The task is to find which of 16 crystals that contain magnesium has a minimum direct gap of 5.95 eV, to within 0.20 eV. The minimum direct gap is calculated for one candidate at a time with r2SCAN in VASP. Structural relaxation was carried out separately, with PBE, prior to these calculations.

For guidance, the mean atomic mass of each candidate, already known, is tabulated below.

```
candidate	mean atomic mass (u)
MgTi2O5 (Cmcm)	25.0
MgSiO3 (R32)	20.1
MgAl2C2 (P-3m1)	20.5
CaMgPI (R3m)	55.6
SrCa2MgGe2 (Pmn2_1)	56.2
MgSbF5 (P2_1/c)	34.4
SrMg2N2 (P-3m1)	32.8
MgGeO2 (Pm)	32.2
Mg3ZnS4 (Cm)	33.3
Mg3Br4F2 (I4/mmm)	47.8
MgSn4O5 (R3m)	57.9
MgZn3Cd2O6 (P3m1)	45.1
Mg2TiGeO6 (R3)	26.5
CaMg7Si4 (P-43m)	26.9
Mg2AsI (R3m)	62.6
Mg3CdO4 (Cm)	31.2
```

The selection draws on earlier results for crystals that contain magnesium, in which a higher mean atomic mass has mostly been accompanied by a smaller minimum direct gap.

Starting with Mg2AsI, the minimum direct gap comes out at 1.19 eV.

The value falls short of the target. We therefore moved to MgAl2C2, whose mean atomic mass is lower at 20.5 u, and obtained 3.41 eV.

This is below the target, so a crystal with a lower mean atomic mass was chosen next: MgSiO3, whose mean atomic mass is 20.1 u. It gives 5.92 eV.

This is the crystal sought, and the search ends after three runs.